# Looking through crystals that contain selenium for a crystal of the right bulk modulus

The question is which of 11 crystals that contain selenium has a bulk modulus of 33.55 GPa, within 1.00 GPa. The bulk modulus is calculated for one candidate at a time with PET-OMAD-S in UPET.

From earlier calculations, the volume per atom of each candidate is already known:

```
candidate	structure	volume per atom (Å³)
MgBeSe2	P3m1	21.270
Zn5Te2SeS2	I-4m2	23.152
Ba2TeSe	P4/mmm	38.773
Na8SeS3	Pm-3m	23.699
LiIn2BiSeS	Imm2	28.134
CdHgTeSe	Pmm2	31.392
Be2TeSe	I-42d	19.361
MgCd2Se2S	Imm2	26.193
MgZnCdSe3	P3m1	25.512
Hg3SeS2	Imm2	26.442
Hg5Se4S	R3m	28.108
```

In crystals that contain selenium, the volume per atom and bulk modulus have tended to move in opposite directions in earlier results: a larger volume per atom mostly means a lower bulk modulus. That guides the search.

The first candidate, Zn5Te2SeS2, gives 60.97 GPa. Since the result is too high, I moved to a crystal with a larger volume per atom, namely CdHgTeSe (31.392 Å³), which gives 44.77 GPa. Drawing a straight line through the last two points, the target corresponds to a volume per atom near 37.099 Å³. The nearest remaining crystal is Ba2TeSe (38.773 Å³), which gives 33.95 GPa. This crystal matches the target within tolerance, which ends the search.